Among 11 crystals that contain aluminium, a crystal with a maximum zone-centre phonon frequency without LO shift of 298 cm⁻¹, within 20 cm⁻¹, was sought. Candidates were calculated one after another with LDA in CP2K. The following table gives the volume per atom of the candidates, as found in earlier calculations.

<table>
<tr><th>candidate</th><th>volume per atom (Å³)</th></tr>
<tr><td>Al4AsN3 (P-43m)</td><td>12.666</td></tr>
<tr><td>Y2ScAlO6 (R-3)</td><td>10.856</td></tr>
<tr><td>ScAl2N3 (P3m1)</td><td>11.379</td></tr>
<tr><td>AlBN2 (R3m)</td><td>7.952</td></tr>
<tr><td>Al2PN (P3m1)</td><td>14.583</td></tr>
<tr><td>Al2CdSnO6 (P-3m1)</td><td>11.062</td></tr>
<tr><td>Al4P3N (Amm2)</td><td>17.108</td></tr>
<tr><td>AlGa2P3 (P3m1)</td><td>19.815</td></tr>
<tr><td>AlGa5Sb6 (P31m)</td><td>27.861</td></tr>
<tr><td>Al3As2P (P3m1)</td><td>21.524</td></tr>
<tr><td>Al3BiSbAs (P3m1)</td><td>27.054</td></tr>
</table>

The choice of candidates followed earlier results for crystals that contain aluminium, in which a larger volume per atom mostly came with a lower maximum zone-centre phonon frequency without LO shift.

1. The first candidate was Al3BiSbAs, with a maximum zone-centre phonon frequency without LO shift of 356 cm⁻¹.
2. The result exceeded the target, and AlGa5Sb6, whose volume per atom was 27.861 Å³, was chosen for its larger volume per atom. It gave 311 cm⁻¹.

AlGa5Sb6 gave 311 cm⁻¹, which met the target of 298 cm⁻¹, and the search ended after two runs.